This memo tracks a search over 12 crystals of space group P-43m that contain tin. Target longitudinal speed of sound: 6.747 km/s, within 0.100 km/s. Runs use PET-OMat-S in UPET 0.3.1, one crystal at a time.

The candidates and their mean nearest-neighbour distance, as found in earlier calculations, are as follows.

| candidate | mean nearest-neighbour distance (Å) |
|---|---|
| Sc4Au4Ge3Sn | 2.7315 |
| Zr4Ni3PdSn4 | 2.6781 |
| Zr4NiPd3Sn4 | 2.7063 |
| V4Co4Si3Sn | 2.3616 |
| SiGe4Sn3 | 2.5553 |
| Si3Sn5 | 2.6757 |
| Si3SnC4 | 1.9511 |
| Si4Ge3Sn | 2.4634 |
| SiSn3C4 | 2.0336 |
| Si7Sn | 2.4110 |
| Sc4Au4GeSn3 | 2.7763 |
| Si5Sn3 | 2.4918 |

Guide for the choice: among crystals of space group P-43m that contain tin, a larger mean nearest-neighbour distance has mostly come with a lower longitudinal speed of sound in earlier results.

We start with SiGe4Sn3. Result: 4.248 km/s.

The value falls short. A crystal with a smaller mean nearest-neighbour distance should help. SiSn3C4, at 2.0336 Å, gives 6.727 km/s.

The target was 6.747 km/s. This crystal meets it, so the search stops.